### Screening crystals that contain molybdenum for a target shear modulus

Calculations with SevenNet-l3i5 in SevenNet 0.13.0 were made, one candidate at a time, to find which of 16 crystals that contain molybdenum reached a shear modulus of 98.5 GPa, within 2.0 GPa. For each candidate, the formation energy from earlier calculations is collected in the table below.

\begin{tabular}{lrr}
\hline
candidate & structure & formation energy (eV/atom) \\
\hline
NiMo & P4/mmm & -0.017 \\
TiMoC & P3m1 & -0.528 \\
CrW3MoN5 & P3m1 & -0.279 \\
W2MoSi6 & C2/m & -0.414 \\
NbIr2MoSi2 & Pmc2\_1 & -0.724 \\
CrMoN2 & Cm & -0.465 \\
Hf2TiMoSi4 & Pm & -0.699 \\
ZrMo2Si2 & I4/mmm & -0.563 \\
NbW2Mo2 & Cm & -0.088 \\
Mo3As2P & R32 & -0.359 \\
TaNbMo2P4 & P3m1 & -0.866 \\
TiTaMo6 & P4/mmm & -0.140 \\
NbCo3Ru3Mo & Pm & -0.093 \\
TiAlCo8Mo2 & P3m1 & -0.195 \\
Ti4W3MoSi8 & Pm & -0.462 \\
AgMo & WC type & 0.562 \\
\hline
\end{tabular}

For crystals that contain molybdenum, a higher formation energy had mostly coincided with a lower shear modulus in earlier results, so candidates were selected with this in mind. For the first candidate, AgMo, the calculation gave a shear modulus of 35.3 GPa. This was too low, so a crystal with a lower formation energy was tried next: CrW3MoN5, with a formation energy of -0.279 eV/atom. It gave 74.4 GPa. A linear estimate from the last two results put the target near a formation energy of -0.797 eV/atom. The closest remaining candidate was TaNbMo2P4 (-0.866 eV/atom), which gave 98.6 GPa. This was the crystal that had been sought, and the search ended there.